### A survey of crystals of space group Immm for a prescribed Debye temperature

The search covers 14 crystals of space group Immm, of which one with a Debye temperature of 319 K, to within 20 K, is required. Each candidate is calculated individually with MACE-MPA-0 in MACE. Previous calculations supply the following values of the volume per atom for the candidates.

| candidate | volume per atom (Å³) |
|---|---|
| Sc3In2N5 | 12.04 |
| Ni2Au | 13.33 |
| Sc2TeS2 | 25.40 |
| MnFeNi5Pd | 11.96 |
| MgZn3F8 | 12.06 |
| KNi2Sb2P2 | 22.96 |
| Ti2TaRuO8 | 11.16 |
| MoB4 | 8.64 |
| Ba2Sn3 | 36.12 |
| TaNb2Al9 | 15.38 |
| YSc2N3 | 12.70 |
| Ta2NbC3 | 11.28 |
| Al2InFe3Co6 | 12.22 |
| Mn2Ni5 | 11.52 |

The choice is guided by a trend in earlier results for crystals of space group Immm: those with a larger volume per atom mostly show a lower Debye temperature. The first calculation, for MgZn3F8, gives a Debye temperature of 450 K. To lower the result, the search moves to a larger volume per atom, selecting TaNb2Al9 (15.38 Å³). The value obtained is 610 K. With TaNb2Al9, the result moves away from the target, in contrast to what the rule of thumb suggests. Since the volume per atom is clearly not decisive by itself, the search is continued. Being too high, this value points to a crystal with a larger volume per atom. Sc2TeS2, with 25.40 Å³, is calculated next and gives 321 K. Accordingly, this is the crystal that was looked for, and no further candidates need be examined.